Among 10 crystals that contain palladium, a crystal with a net spin moment per atom of 0.545 μB, within 0.050 μB, is sought. Calculations with WC in Quantum ESPRESSO 7.5 are carried out for one candidate after another. The geometries were taken from an earlier relaxation with PBEsol.

Listed below, for each candidate, is the density of states near the Fermi level as obtained in earlier calculations.

| candidate | DOS within 0.2 eV of the Fermi level (states/eV per atom) |
|---|---|
| Ni2PdPt (C2/m) | 1.470 |
| MnCoPdPt (P4mm) | 0.848 |
| Fe5Pd4Pt (P4/mmm) | 0.634 |
| Fe2PdPt (Cmmm) | 0.638 |
| MnFeCoPd (P4mm) | 1.250 |
| FeCoPd2 (Pmmm) | 0.968 |
| Co2PdPt (C2/m) | 1.052 |
| FeNiPd2 (P2/m) | 0.974 |
| Ni3Pd (Cmmm) | 1.645 |
| Co3PdB2 (Fmm2) | 1.148 |

A trend known from earlier results for crystals that contain palladium was used: a higher density of states near the Fermi level mostly goes with a smaller net spin moment per atom.

The calculation for the first candidate, FeCoPd2, yields 1.396 μB. Since the value is too high, a candidate with a higher density of states near the Fermi level is chosen. Ni2PdPt (1.470 states/eV per atom) gives 0.517 μB. The target 0.545 μB is thereby met, so this crystal was taken as the one looked for.